Question for this entry: which of the 10 crystals that contain potassium reaches a density of 4.40 g/cm³ (within 0.09 g/cm³)? Each candidate gets its own PET-MAD-S 1.6 calculation in UPET 0.3.1. Candidates with their mean atomic mass, known in advance:

```
candidate    structure  mean atomic mass (u)
KBiF6         P4_2/mcm                  45.3
K2ClF             Pma2                  33.2
KLi2InF6         Fm-3m                  28.2
K2Na2Pb2PN3       Fmm2                  61.2
K3SiF7          P4/mbm                  25.3
RbK2BiF6         Fm-3m                  48.7
K2HF            P4/mmm                  24.6
K2NaCl3         I4/mmm                  34.6
KNaF2           P4/mmm                  25.0
KBiO2             R-3m                  70.0
```

Among crystals that contain potassium, a higher mean atomic mass has mostly gone with a higher density in earlier results, so I let that guide the choice.

The first candidate is KBiO2, and its density comes out as 6.69 g/cm³.

To bring the value down I chose KBiF6, whose mean atomic mass of 45.3 u is lower. Its result is 4.29 g/cm³.

The last two results point, along a straight line, to a mean atomic mass near 46.4 u. I ran RbK2BiF6, whose mean atomic mass is 48.7 u, and got 3.56 g/cm³.

The rule of thumb fails for RbK2BiF6: the result moved away from the target. There is more to it than the mean atomic mass. To bring the value up I chose K2Na2Pb2PN3, whose mean atomic mass of 61.2 u is higher. Its result is 4.39 g/cm³.

That matches 4.40 g/cm³ within tolerance, so I have my crystal.